The question here is which of 11 crystals that contain scandium reaches an effective electron mass of 1.086 mₑ, give or take 0.040 mₑ. We calculated the effective electron mass one candidate at a time, using PBEsol in VASP.

We start from the minimum direct gaps of the candidates, which were calculated before:

```
candidate        structure  minimum direct gap (eV)
Sc3BiO6                 R3                     3.01
ScIn3O6              P-3m1                     1.30
ScNiAs        half-Heusler                     1.29
LiLu4ScS8            F-43m                     1.96
Sc2Ti2O7             Fd-3m                     2.27
Y2ScAlN4              Cmmm                     0.30
Sc2AlGaN4               Cm                     1.44
LiScO2            P4_12_12                     4.26
Sc3Al3Ga2As8          Cmm2                     0.59
ScCuSeS               Pmm2                     1.59
SrSc2ZrO6            I-42m                     2.83
```

Previous results for crystals that contain scandium suggest that the minimum direct gap and the effective electron mass tend to rise together: a larger minimum direct gap mostly means a larger effective electron mass. We let this guide our choice. First we calculated Sc2AlGaN4: 0.384 mₑ. This is too low, so next we tried a crystal with a larger minimum direct gap: LiLu4ScS8, whose minimum direct gap is 1.96 eV. It gives 0.551 mₑ. That falls short of the target. Moving to a larger minimum direct gap, we tried Sc2Ti2O7 at 2.27 eV, which gives 1.077 mₑ. This crystal fits the target of 1.086 mₑ, and the search ends after three runs.